To find the share of Br replaced by Cl that brings the lattice parameter b of BeBr2 (Ibam) to 9.6864 Å (within 0.0400 Å), I ran a series of r2SCAN+D3(BJ) calculations with VASP 6.6.1. Only the following settings are available for the runs: 0, 50, 75 and 100 %.

Starting at 75 %, the run gives 9.9525 Å. Too high, but a single run doesn't show the trend. A second run at 100 % gives 9.6835 Å. The result is within the tolerance around the target, which ends the search after two runs. Between the runs, 9.6864 Å itself would be hit at around 99.7 %.